Which of 11 crystals that contain molybdenum has a maximum zone-centre phonon frequency without LO shift of 552.67 cm⁻¹, within 20.00 cm⁻¹? The maximum zone-centre phonon frequency without LO shift is calculated with MACE-MPA-0 in MACE, one candidate at a time. The table lists the mean nearest-neighbour distance of each candidate from earlier calculations.

```
candidate  structure  mean nearest-neighbour distance (Å)
WMo3N4         P-3m1                                2.160
HfMo3N4         P2/m                                2.199
HfMoN2         P-3m1                                2.246
TiTaMo2         P2/m                                2.715
MoTeO6        P4/mmm                                1.915
HfTi2MoN4     P4/mmm                                2.106
Ti2Mo2CN          Pm                                2.088
TaMoO4        P2_1/c                                2.026
Ti2CoMo       P4/mmm                                2.645
NbCu6Mo       P4/mmm                                2.578
NbMoN2      I4_1/amd                                2.146
```

Among crystals that contain molybdenum, those with a larger mean nearest-neighbour distance mostly have a lower maximum zone-centre phonon frequency without LO shift. We use this trend to choose the next candidate.

The first candidate is NbMoN2. Its maximum zone-centre phonon frequency without LO shift comes out at 403.54 cm⁻¹. The result is below the target, so we pick a crystal with a smaller mean nearest-neighbour distance. This is MoTeO6, with 1.915 Å. It yields 753.75 cm⁻¹. The last two results, joined by a straight line, suggest a mean nearest-neighbour distance of about 2.048 Å. Next is TaMoO4, whose mean nearest-neighbour distance of 2.026 Å comes nearest. It gives 753.14 cm⁻¹. The result is above the target, so we pick a crystal with a larger mean nearest-neighbour distance. This is HfTi2MoN4, with 2.106 Å. It yields 527.00 cm⁻¹. A linear estimate from the last two results points to a mean nearest-neighbour distance of about 2.097 Å. The closest candidate left is Ti2Mo2CN, with 2.088 Å. Its result is 560.23 cm⁻¹. Its result meets the target of 552.67 cm⁻¹. This crystal is the answer.